Search over biaxial strain in the (010) plane for a target in-plane stress in Zr2TiN3 (P2_1/m)

Calculations with SevenNet-0 in SevenNet 0.13.0 determine at which biaxial strain in the (010) plane the in-plane stress of Zr2TiN3 (P2_1/m) comes to 6.73 GPa within 0.80 GPa. The available settings are limited to -2, -1, +1 and +2 %.

Our starting point is +1 %, with a result of 3.76 GPa.

So far the result is too low. From physics, more stretching needs more tensile stress. This points to +2 %, and the run gives 7.21 GPa. This value is within the tolerance, which ends the search.